The volume per atom of ScAl2InN4 (P3m1) is to be brought to 12.68 Å³, within 0.03 Å³, by choice of the pressure. Runs at several settings are calculated with PBE in the unnamed plane-wave code. Runs may be carried out at 0, 3, 6 and 9 GPa, and at no other settings.

The search is started at 6 GPa, where 12.46 Å³ results.

It is known that pressure lowers the volume per atom. With the current value too low, the search was therefore moved to 0 GPa, which gave 12.92 Å³.

A straight line through the last two runs reaches the target at about 3.1 GPa. The nearest available setting, 3 GPa, gives 12.68 Å³.

This result is accepted, as it falls within the tolerance of the target. The search required three runs.